Ca2SiO4 (Pnma): solving for the biaxial strain in the (100) plane at a given strain normal to the plane

Question: at which biaxial strain in the (100) plane does the strain normal to the plane of Ca2SiO4 (Pnma) reach 2.20 %, within 0.20 %? We answer it with calculations using PET-OMat-S in UPET. The available settings are -2, -1, +1 and +2 %. There are no runs at any other setting.

First run, at +2 %: -1.86 %. The value so far is too low. Since a crystal that is stretched in a plane usually gets thinner across it, the next setting to try is -1 %, on the side that this points to. It gives 1.10 %. A straight line through the last two runs reaches the target at about -2.1 %. The nearest available setting is -2 %, which gives 2.14 %. That is close enough to 2.20 %, within the tolerance, so the search ends after three runs.